Among 8 crystals of space group Cmmm, which has a longitudinal speed of sound of 6.3 km/s, within 0.1 km/s? We calculate the longitudinal speed of sound for one candidate after another with PET-OMat-S in UPET. Values of mean nearest-neighbour distance for the candidates, known from earlier calculations, are given in the table.

```
candidate  mean nearest-neighbour distance (Å)
TaNb2Ru9                                2.7552
CoNiCu2                                 2.4799
Ta3WO8                                  2.0348
YIr2ReSi2                               2.5697
Al3Ni2Ru                                2.5056
CrNi5                                   2.4599
Zr2HfN3                                 2.2717
Sc3AlN4                                 2.1870
```

Earlier results for crystals of space group Cmmm show that those with a larger mean nearest-neighbour distance mostly have a lower longitudinal speed of sound. This guides the choice of the next candidate.

1. We begin with CoNiCu2 and obtain 5.3 km/s.
2. The result falls short of the target. We therefore choose Zr2HfN3, whose mean nearest-neighbour distance is smaller (2.2717 Å), and obtain 6.7 km/s.
3. The result exceeds the target. We therefore choose CrNi5, whose mean nearest-neighbour distance is larger (2.4599 Å), and obtain 6.0 km/s.

The search stops here after three runs. The rule and the data collected up to this point place the mean nearest-neighbour distance of the wanted crystal between 2.2717 Å and 2.4599 Å, and none of the remaining candidates falls in that range. Of all results, CrNi5's value of 6.0 km/s came closest.